The minimum direct gap of MgZn2CdS4 (P3m1) as a function of thickness of a film with (11-20) faces: locating the target

We want the thickness of a film with (11-20) faces at which the minimum direct gap of MgZn2CdS4 (P3m1) comes to 2.44 eV, give or take 0.03 eV, and we are finding it with PBEsol in VASP 6.6.1. We can carry out the calculations at 3.9, 5.9, 7.8 and 9.8 Å, and at no other settings.

First up is the run at 5.9 Å, which gives 2.55 eV. Since the value is too high and one run can't show the direction, we checked 7.8 Å as well, which gives 2.45 eV. We are now within the tolerance of the target, so no further runs are needed. In total the search took two runs.